The question to be answered is at which strain along [1-100] under uniaxial stress the mean nearest-neighbour distance of TiVCN (R3m) reaches 2.0718 Å, within 0.0003 Å. It is answered by calculations with PBEsol in VASP 6.6.1. Calculations can be carried out at the following settings only: -2, -1, 0, +1 and +2 %.

A first run is made at 0 %, and a value of 2.0706 Å is obtained. The next setting is fixed by the observation that stretching a crystal usually moves its atoms apart. As the present value is too low, the run is made at +2 %. It gives 2.0725 Å. A straight line through the last two runs reaches the target at about +1.3 %. The nearest available setting is +1 %, which gives 2.0718 Å. This is within the tolerance, and the search is ended.